Among 9 films with (001) faces, one with an ionisation energy of 8.107 eV (tolerance 0.100 eV) is sought. Each candidate is calculated in turn at the PBEsol level in CP2K. Values of band gap for each candidate, from earlier calculations, are listed below.

| candidate | crystal structure | film | band gap (eV) |
|---|---|---|---|
| NaLiV2O6(001) | C2/c | 10.7 Å | 3.07 |
| Ba2PbO4(001) | I4/mmm | 13.3 Å | 1.58 |
| ZrTiO4(001) | P2_1 | 10.2 Å | 2.65 |
| Cu4Au2S3(001) | – | 8 Å, Au at the surface | 0.74 |
| Ca3In2As4(001) | Pnnm | 8.7 Å | 0.41 |
| SiO2(001) | P4_32_12 | 7.0 Å | 3.45 |
| Hg2As3I(001) | C2/c | 4.2 Å | 1.30 |
| LaBiO4(001) | – | 10 Å, O at the surface | 0.49 |
| Li2Cu4S3(001) | – | 8 Å, Li at the surface | 0.32 |

Among films with (001) faces, a larger band gap has mostly been found together with a higher ionisation energy in earlier results. This trend is used to select candidates. First run: Hg2As3I(001), with an ionisation energy of 5.116 eV. Below target. Next is NaLiV2O6(001), with a larger band gap (3.07 eV). Result: 7.477 eV. Too low. Moving to a larger band gap, the next run is SiO2(001) (band gap 3.45 eV), with a result of 8.069 eV. This is the required crystal. The search is complete after three runs.